## A scan over the pressure to reach a wanted shortest interatomic distance for Ni (fcc)

For Ni (fcc), we look for the pressure at which the shortest interatomic distance comes to 2.497 Å within 0.002 Å. All runs use PBE and are done in the unnamed plane-wave code. Runs can be done at -2, -1, 0, 1.8, 4.2, 9, 18, 30, 45 and 60 GPa, but not at any setting in between or beyond.

Our starting point is 0 GPa, which gives 2.489 Å.

Physics helps here: pressure usually brings the atoms closer together. As the current value is too low, we move to -2 GPa. The result is 2.496 Å.

This result is close enough, so no further runs are needed.